The volume per atom of CaHg (CsCl type) depends on the biaxial strain in the (110) plane. The aim is a value of 25.935 Å³, within 0.070 Å³. The runs use PBEsol in the unnamed code. Calculations are available only at 0, +1, +2 and +3 %.

A first calculation at 0 % yields 25.721 Å³. A result that is too low calls for a change of setting. The change is chosen because stretching a crystal usually gives it more volume. +1 % is taken next. It yields 26.077 Å³. Between 0 % and +1 % there is no further setting. Their results enclose the target of 25.935 Å³. Neither lies within the tolerance. +1 % is closest, with 26.077 Å³. The target would be reached at about +0.6 % on a straight line.